**Sc2AlGaO6 (Cm): choosing the biaxial strain in the (100) plane to reach a given volume per atom**

I searched for the biaxial strain in the (100) plane at which the calculated volume per atom of Sc2AlGaO6 (Cm) equals 11.093 Å³ within 0.020 Å³. All runs used PBEsol in VASP. Only a fixed set of settings could be run, namely 0, +1.2, +2.4 and +3.6 %.

My first calculation was made at 0 % and gave 10.958 Å³.

The last result was too low, and because stretching a crystal usually gives it more volume, the following run used +2.4 %. It returned 11.248 Å³.

From a straight line through the previous two runs, I estimated about +1.1 %. The nearest setting available was +1.2 %, where the value came out as 11.101 Å³.

The result meets the target of 11.093 Å³ within the tolerance, which ended the search after three runs.